**Screening crystals of four elements by band gap**

Here is the search for a band gap of 1.803 eV, within 0.100 eV, among 11 crystals of four elements. The band gap was calculated for one candidate at a time, with PBE in GPAW 26.7.0. Bear in mind that the structures were relaxed with a different method, PBEsol, before these runs.

The table below lists each candidate together with its mean atomic mass, known beforehand.

\begin{tabular}{lr}
\hline
candidate & mean atomic mass (u) \\
\hline
FeMoAsP (P3m1) & 64.4 \\
Cs2LiScCl6 (R-3m) & 53.0 \\
Zr2HfWSi4 (Pm) & 82.1 \\
HfSnPb2S6 (Amm2) & 90.4 \\
Sc2TaNbRu4 (P4/mmm) & 96.0 \\
ZnCu2SiS4 (Pmn2\_1) & 43.6 \\
Li3TaTe2Se2 (Cmm2) & 76.9 \\
Ti2Ta2Si3Ge (Pm) & 76.8 \\
K2HfSb2S6 (P-3) & 63.0 \\
GaBSO2 (Ima2) & 28.9 \\
Sr2HfTiO6 (Amm2) & 49.8 \\
\hline
\end{tabular}

Past results for crystals of four elements show the mean atomic mass and band gap moving in opposite directions for the most part, with a higher mean atomic mass generally meaning a smaller band gap. That shaped the order of the search.

1. The search began with Sr2HfTiO6, giving 2.748 eV.
2. With the result too high, I turned to FeMoAsP, which has a higher mean atomic mass (64.4 u), and obtained 0.000 eV.
3. Going by a straight line through the last two results, the target should lie at a mean atomic mass near 54.8 u. I chose Cs2LiScCl6 (53.0 u), the closest of those not yet tried, and got 3.890 eV.
4. Fitting a straight line to the last two results gives a mean atomic mass of 59.1 u or so for the target. Among the rest, K2HfSb2S6 is closest at 63.0 u, and its value came to 1.831 eV.

This crystal fits the target, so no further candidates needed checking.